Searching cadmium-doped crystals for a target change in volume per atom

Which of 12 cadmium-doped crystals has a change in volume per atom of 0.69 %, within 0.10 %? We calculated the change in volume per atom for one candidate at a time with PET-OMat-S+D3(BJ) in UPET.

The table gives the distance to the site's neighbours of each candidate, taken from earlier calculations.

```
candidate    crystal structure                                                                 defect  mean distance to neighbours (Å)
Y4As2S3                  P-6m2                                             Cd-doped, cell of 27 atoms                             2.69
GaAlAs2                    R3m                                             Cd-doped, cell of 28 atoms                             2.60
Ga3InSe2S2                P3m1                                             Cd-doped, cell of 32 atoms                             2.55
Ga2S3                       Cc                                             Cd-doped, cell of 30 atoms                             2.51
SnS2                    P6_3mc                                             Cd-doped, cell of 54 atoms                             2.66
GaIn3Se2S2                P3m1     Cd-doped, −3% biaxial strain in the (0001) plane, cell of 32 atoms                             2.59
AlGa2In2As5                R3m                                             Cd-doped, cell of 40 atoms                             2.61
Ge                     diamond                                             Cd-doped, cell of 32 atoms                             2.58
GaIn3P4                    R3m                                             Cd-doped, cell of 32 atoms                             2.51
InBrO                     Pmmn                                             Cd-doped, cell of 24 atoms                             2.36
Al4SbAs3                    Cm  Cd-doped, +1.2% biaxial strain in the (10-10) plane, cell of 32 atoms                             2.63
Al3GaO6                     R3                                             Cd-doped, cell of 40 atoms                             2.25
```

The choice is guided by earlier results for cadmium-doped crystals: in these, a larger distance to the site's neighbours usually comes with a smaller change in volume per atom. The search starts with Cd-doped Ga2S3, giving 1.80 %. Too high. A larger distance to the site's neighbours should help, so Cd-doped Al4SbAs3 (2.63 Å) comes next, giving 0.27 %. Linearly, the target should lie at a distance to the site's neighbours of about 2.60 Å. The nearest remaining crystal is Cd-doped GaAlAs2 (2.60 Å), which gives 1.45 %. A straight line through the last two results puts the target at a distance to the site's neighbours of about 2.62 Å. Of those left, Cd-doped AlGa2In2As5 comes nearest (2.61 Å), and it gives 0.75 %. So Cd-doped AlGa2In2As5 is the answer, at 0.75 %, found in four runs.